**Finding the pressure at which NaZnHCl2 (Pmmm) reaches a target change in volume per atom**

For NaZnHCl2 (Pmmm), a change in volume per atom of -13.6 % is wanted, within 1.0 %. The pressure that gives it is found from PBE calculations in GPAW. The runs are limited to 5, 10, 15 and 20 GPa.

The starting point is 10 GPa. There, -15.9 % is found. Too low a value is obtained. One run does not show the direction. A second run is therefore made at 15 GPa, with -20.5 %. The wrong way was taken. The search turns back, to 5 GPa. There, -9.7 % is found. No setting meets the tolerance. The target of -13.6 % lies between the results of 5 GPa and 10 GPa, which are neighbours among the available settings. Neither result is close enough. The nearest is obtained with 10 GPa, at -15.9 %. A straight line between the two results reaches the target at about 8.1 GPa.

A summary of every run is given in the following table, in the order of calculation.

| pressure (GPa) | change in volume (%) |
|---|---|
| 10 | -15.9 |
| 15 | -20.5 |
| 5 | -9.7 |